SiO2 (P6_3/mmc): finding the share of Si replaced by Sn that gives a wanted band gap

This entry tracks a search for the share of Si replaced by Sn that brings the band gap of SiO2 (P6_3/mmc) to 3.6 eV, within 0.1 eV, using HSE06 calculations in VASP. Calculations are available only at the following settings: 0, 25, 50, 75 and 100 %.

The search begins at 50 %, which gives 5.0 eV. The result lies above the target. To learn which way to move, a second run was made at 25 %, and it gives 5.2 eV. The last step went the wrong way, so the next run is at 75 %, on the other side. It gives 3.9 eV. That moved toward the target without reaching it. Going further, to 100 %, gives 3.6 eV. That is close enough to the target of 3.6 eV, and the search ends.

The runs described in this entry are summarised below, in the order in which they were run.

```
share replaced (%)  band gap (eV)
50                            5.0
25                            5.2
75                            3.9
100                           3.6
```